# Mean nearest-neighbour distance of PbSe (rock salt) as a function of strain along [001] under uniaxial stress

The strain along [001] under uniaxial stress is sought at which the mean nearest-neighbour distance of PbSe (rock salt) comes to 3.03 Å, to within 0.01 Å. Runs use PET-MAD-S 1.6 with UPET. The entries for this crystal cover -3, -2, -1 and 0 % and no other settings.

A first calculation at 0 % yields 3.09 Å.

The last result is too high. As stretching a crystal usually moves its atoms apart, the next candidate is -2 %, whose run gives 3.03 Å.

With 3.03 Å at -2 %, the result is within tolerance, and the search ends after two runs.